## Search over biaxial strain in the (10-10) plane for a prescribed strain normal to the plane of Cd5SeS4 (R3m)

To identify the biaxial strain in the (10-10) plane giving a strain normal to the plane of -0.9 % (tolerance 0.1 %) for Cd5SeS4 (R3m), we performed Stillinger-Weber calculations in LAMMPS at several settings. Runs are available at -1.6, -0.8, +0.8 and +1.6 % and at no other settings.

We began at -1.6 %, which yields 0.9 %. Given that a crystal that is stretched in a plane usually gets thinner across it, and that the value found so far is too high, the search continues at -0.8 %. The result there is 0.5 %.

A linear estimate based on the last two points places the target near +2.00 %. We therefore ran at +1.6 %, the closest setting available, and obtained -0.9 %. As this falls within the tolerance, the search stops, having taken three runs in total.